### The density of crystals of space group I4/mmm and the search for a match

Which of 15 crystals of space group I4/mmm comes to a density of 2.0 g/cm³, within 0.3 g/cm³, is found by calculating the candidates one after another with PW91 in VASP. Each candidate comes with a known mean atomic mass, as listed here.

```
candidate  mean atomic mass (u)
Li5BrCl4                   25.6
WSi2                       80.0
Si                         28.1
Zr3Ti2N5                   43.9
WMo2                      125.2
Ti2Nb3N5                   44.4
TiAl8Co4                   38.4
Hf3Ti2N5                   70.1
LaRu2P2                    80.6
LaCu2Si2                   64.4
Li2CN2                     10.8
HfAl8Co4                   48.5
CaC2                       21.4
Al6CoNi2                   37.6
NbSi2                      49.7
```

In earlier results for crystals of space group I4/mmm, the mean atomic mass and the density have mostly risen together, so that a higher mean atomic mass meant a higher density. The search follows this trend.

The calculation for Li2CN2, the first candidate, gives 1.5 g/cm³. The last result lies below the target, which calls for a higher mean atomic mass. The candidate CaC2, at 21.4 u, yields 2.2 g/cm³. The value now falls within the accepted range around the target, so this is the crystal the search was after.